Search over the biaxial strain in the (001) plane for a specified density in Ga2O3 (C2/m)

Target: a density of 5.657 g/cm³ for Ga2O3 (C2/m), within 0.010 g/cm³. The setting varied is biaxial strain in the (001) plane, and each run is carried out with GFN1-xTB in tblite. The workflow supports runs at the following settings only: -1.2, 0, +1.2 and +2.4 %.

The first run, at 0 %, gives 5.567 g/cm³. At this point the result is too low. It is known that stretching a crystal usually lowers its density, so the search moves to −1.2 %, obtaining 5.661 g/cm³.

The result is close enough to 5.657 g/cm³, and the search stops here after two runs. Interpolated between runs, the exact value of 5.657 g/cm³ corresponds to about −1.15 %.